The question addressed by these PBE calculations in SIESTA 5.4.2 is at which pressure the minimum direct gap of Zr2Hf3O10 (R-3m) equals 3.86 eV, within a tolerance of 0.01 eV. Structural relaxation was carried out in advance with PBEsol, and the values were calculated for those structures. Only the settings 0, 4, 8, 12 and 16 GPa were available for the runs.

We start at 0 GPa, where the calculation yields 3.69 eV. The opening run sat at one end of the available settings, and the value it produced was too low. The remaining candidates all lie on one side, so 8 GPa comes next. Its result is 3.78 eV. A straight line through the last two runs reaches the target at about 15.1 GPa. The nearest available setting is 16 GPa, which gives 3.86 eV. The result lies within the tolerance, and the search is complete after three runs.